Task: find the biaxial strain in the (001) plane that brings the density of MgSn5O6 (P4mm) to 5.71 g/cm³ (tolerance 0.01 g/cm³). Method: PET-OMat-S+D3(BJ), program: UPET. The calculations are restricted to the settings -0.8, 0, +0.8 and +1.6 %.

At 0 %, the first run yields 5.81 g/cm³. The current result is too high. It is known that stretching a crystal usually lowers its density. The search therefore moves to +1.6 %, which yields 5.71 g/cm³. The tolerance is met, so no further run is needed.